A search among crystals of three elements for a given band gap

The band gap of 12 crystals of three elements is not yet known. One with 0.778 eV, within 0.100 eV, is wanted. They are calculated one at a time with MS2 in GPAW 26.7.0. All calculations start from structures relaxed with r2SCAN. Known beforehand is the mean atomic mass of every candidate:

```
candidate         structure  mean atomic mass (u)
Si2GeSn                P3m1                  61.9
TaCo6Mo               P-6m2                  78.8
SiGeO4                 Cmmm                  27.5
YTlAu2              Heusler                 171.8
Y3InN4                 Cmmm                  54.7
CsPbBr3    cubic perovskite                 116.0
WMoN2                 P-6m2                  77.0
TiSn3O8                P3m1                  44.3
CuAg2Pb              Pmn2_1                 121.6
InBC                  P-6m2                  45.9
In2SbAs                P3m1                 106.6
Zr2Al2O7               C2/m                  31.7
```

Among crystals of three elements, those with a higher mean atomic mass mostly have a smaller band gap. Earlier results show this. The search uses it. The first calculation, for TiSn3O8, gives 2.841 eV. The value is too high. So the next pick is CsPbBr3, whose mean atomic mass is higher, at 116.0 u. It gives 1.749 eV. The result lies above the target. Next is CuAg2Pb, with a higher mean atomic mass of 121.6 u. It gives 0.000 eV. After three runs, the search stops here. The wanted crystal should have a mean atomic mass from 116.0 u to 121.6 u. This follows from the results so far and the search rule. No remaining candidate lies in that window. The closest result was for CuAg2Pb, with 0.000 eV.